**Finding a crystal with a chosen shear modulus among crystals of space group C2 that contain phosphorus**

This search covers 11 crystals of space group C2 that contain phosphorus. The goal is a shear modulus of 25 GPa, within 3 GPa. Candidates are calculated one at a time with PET-OMAD-S in UPET. The table below lists the formation energy of each candidate from earlier calculations.

| candidate | formation energy (eV/atom) |
|---|---|
| Ga6SbAs2P3 | -0.2985 |
| In7As2P5 | -0.1998 |
| Cd2AsP3 | -0.0821 |
| Cd2As3P | -0.0483 |
| TaNbP2 | -1.0665 |
| Ta4AsP3 | -0.9120 |
| Nb3AsP2 | -0.9754 |
| CdHgAs2P2 | 0.0100 |
| Al2In2SbAs2P | -0.2636 |
| Al2Ga4As3P3 | -0.3995 |
| Al2Ga4AsP2N3 | -0.4825 |

Among crystals of space group C2 that contain phosphorus, a higher formation energy mostly goes with a lower shear modulus. This is known from earlier results. It guides the choice of candidates.

The first calculation is for Ta4AsP3. It gives 104 GPa. The result is above the target. The next candidate should have a higher formation energy. We take CdHgAs2P2, whose formation energy is 0.0100 eV/atom. It gives 20 GPa. Draw a straight line through the last two points. It meets the target at a formation energy of about -0.0449 eV/atom. We take Cd2As3P, with -0.0483 eV/atom, which gives 21 GPa. We are below the target. Next is Cd2AsP3, with a lower formation energy of -0.0821 eV/atom. Its result is 25 GPa. The tolerance is met. We have found the crystal we were looking for.